Matching a wanted effective hole mass within a set of crystals of space group Pm that contain nitrogen

We search 14 crystals of space group Pm that contain nitrogen for an effective hole mass of 0.430 mₑ, within 0.050 mₑ, running PBE in VASP 6.6.1 for one candidate at a time.

We start from the band gap of each candidate, known from earlier calculations:

```
candidate     band gap (eV)
Y2ScIn3N6             0.821
Y3Sc4InN8             0.501
ZrSiGeN4              1.896
ZrSi3GeSnN8           1.892
Ga3AlN4               2.217
Sc2AlGaIn2N6          1.582
Al3In2As3N8           0.796
Al2BAsN4              1.310
Sc6AlInN8             0.603
Y2Sc3InN6             1.091
AlGa3In2N6            0.557
Lu2AlGaIn2N6          1.352
AlGaB2N4              3.829
Y4Sc2AlInN8           0.639
```

The choice is guided by earlier results for crystals of space group Pm that contain nitrogen, where a larger band gap mostly went along with a larger effective hole mass.

The first candidate is Sc2AlGaIn2N6, with an effective hole mass of 0.669 mₑ. That result is too high, so a crystal with a smaller band gap comes next: Al2BAsN4, whose band gap is 1.310 eV. It gives 1.287 mₑ. Al2BAsN4 does not follow the rule of thumb: its result lies further from the target. Other things besides the band gap matter, and the search continues. To bring the result down, I went to Y3Sc4InN8, which has a smaller band gap (0.501 eV). Its result was 0.439 mₑ. This is the crystal we were looking for, so the search ends here.